From a set of 9 crystals of two elements, a crystal with a maximum zone-centre phonon frequency without LO shift of 213 cm⁻¹, allowing a deviation of 3 cm⁻¹, is to be found. Each candidate is calculated individually in UPET at the PET-OMat-S level.

Below, each candidate is listed with its mean nearest-neighbour distance from earlier calculations.

```
candidate  structure  mean nearest-neighbour distance (Å)
CoS        NiAs type                                 2.32
RuRe            P3m1                                 2.69
Ni2Pt         I4/mmm                                 2.52
AgRu3         I4/mmm                                 2.71
Au3Si          Fm-3m                                 2.83
Mn4Pt5        I4/mmm                                 2.73
ZnCo       CsCl type                                 2.49
Co3Pd          P-6m2                                 2.49
ThSi        P6_3/mmc                                 2.93
```

In earlier results for crystals of two elements, the maximum zone-centre phonon frequency without LO shift is mostly lower when the mean nearest-neighbour distance is larger. The selection of candidates is based on this.

A first calculation is made for Co3Pd, yielding 279 cm⁻¹.

A larger mean nearest-neighbour distance is sought in the next candidate because the last result lies above the target. This leads to AgRu3, with 2.71 Å, which gives 216 cm⁻¹.

The target is thereby met within the tolerance, and this crystal is taken as the one looked for.